The task is to find the pressure that brings the density of MgCdTe2 (P3m1) to 4.8 g/cm³ within 0.1 g/cm³. I use SevenNet-l3i5 in SevenNet for each run. The settings available to me are 0, 2, 4 and 8 GPa, and nothing in between.

At 0 GPa I obtain 4.6 g/cm³. 4 GPa is the next setting I try, because the value is too low and pressure raises the density. It yields 5.0 g/cm³. A linear estimate from the last two runs puts the target at about 2.0 GPa. I use the nearest setting, 2 GPa, and obtain 4.8 g/cm³. At 2 GPa I obtain 4.8 g/cm³, which is close enough to 4.8 g/cm³. The search took three runs.